The question is at which pressure the lattice parameter b of NbBi2O6 (Pbca) reaches 5.2886 Å, within 0.0200 Å. I answer it with CHGNet 0.3.0 calculations in the chgnet package. I can run the calculations at 0, 5, 10 and 20 GPa and at no other settings.

My first run is at 5 GPa. It gives 5.4084 Å. At this point the result is too high, and pressure usually shortens the lattice parameters. That points to 20 GPa, and the run there gives 5.1622 Å. The linear estimate from the last two runs puts the target at about 12.3 GPa. At 10 GPa, the closest setting I can use, the value is 5.2845 Å. That result is close enough to 5.2886 Å, and the search ends after three runs.

The table below lists all the runs I describe above, in the order I ran them.

```
pressure (GPa)   b (Å)
5               5.4084
20              5.1622
10              5.2845
```